A search of crystals that contain scandium for a prescribed Young's modulus

This entry searches 12 crystals that contain scandium for a Young's modulus of 238.5 GPa, allowing a deviation of 8.0 GPa. Each candidate is calculated separately with PET-OMat-S in UPET.

For each of the candidates, the formation energy is already known from previous calculations and is shown below.

```
candidate    structure  formation energy (eV/atom)
Sc3B5N8             C2                       −1.14
ScAlGa3InN6         R3                       −0.73
Y2Sc4GaInN8       Fmm2                       −1.33
Sc2SeS            R-3m                       −1.75
Sc5InN6            R32                       −1.53
Sc3SnN           Pm-3m                       −1.19
YScN2            Fd-3m                       −1.83
YSc2AlN4        I4/mmm                       −1.58
ScHfGaAu         F-43m                       −0.50
NaScZn4P4         P2/m                       −0.54
Sc6GaInN8         Immm                       −1.41
MgScGaSnN4          Pm                       −0.70
```

The selection is guided by a trend found earlier for crystals that contain scandium: those with a higher formation energy tend to have a lower Young's modulus.

1. For Sc6GaInN8, the first candidate, the calculation yields 301.4 GPa.
2. This is too high, so a crystal with a higher formation energy is taken next: Sc3B5N8, whose formation energy is −1.14 eV/atom. It gives 143.0 GPa.
3. The last two results, joined by a straight line, suggest a formation energy of about −1.30 eV/atom. Among the candidates not yet calculated, Y2Sc4GaInN8 (−1.33 eV/atom) is closest. It gives 237.4 GPa.

For Y2Sc4GaInN8 the result, 237.4 GPa, is within the required tolerance. The search is complete after three runs.